Screening films with (100) faces for a target ionisation energy

Among 12 films with (100) faces, one with an ionisation energy of 6.3 eV, within 0.1 eV, is sought. The ionisation energy is obtained with LDA in CP2K 2026.2, one candidate per run. All structures had previously been relaxed with PBEsol. Earlier calculations give the band gap for every candidate, as shown in the following table.

| candidate | crystal structure | film | band gap (eV) |
|---|---|---|---|
| Al5As4P(100) | I-4 | 4.5 Å | 0.686 |
| ZrO2(100) | P4_2/nmc | 7.2 Å | 3.356 |
| Na3VO4(100) | I-42m | 10.0 Å | 2.494 |
| ZrSe2(100) | P2_1/c | 12.8 Å | 0.291 |
| Zn5Se2S3(100) | C2 | 8.6 Å | 1.403 |
| MgSiO3(100) | C2/m | 6.2 Å | 4.879 |
| Sc2Al2InN5(100) | C2/m | 17.6 Å | 0.424 |
| Al2Ga2AsP2Cl3(100) | – | 10 Å, As at the surface | 1.216 |
| Te8Se(100) | C2 | 3.7 Å | 0.997 |
| GaIn3Te4(100) | I-42m | 8.3 Å | 0.409 |
| SiGeN2O(100) | P2_1 | 4.8 Å | 2.749 |
| Si2Ge3Sn(100) | I-4m2 | 4.1 Å, H-capped | 1.466 |

In earlier results for films with (100) faces, the band gap and the ionisation energy mostly rise together: a larger band gap comes with a higher ionisation energy. This is used to select candidates. Zn5Se2S3(100) is calculated first and gives 5.7 eV. Since the value is below the target, a crystal with a larger band gap is chosen next. This is Na3VO4(100) (2.494 eV), which gives 5.4 eV. Against the trend, Na3VO4(100) moves the result away from the target. The search continues, with band gap treated as a guide rather than a rule. Since the value is below the target, a crystal with a larger band gap is chosen next. This is ZrO2(100) (3.356 eV), which gives 6.3 eV. This is within the tolerance. The search ends after three runs with this crystal.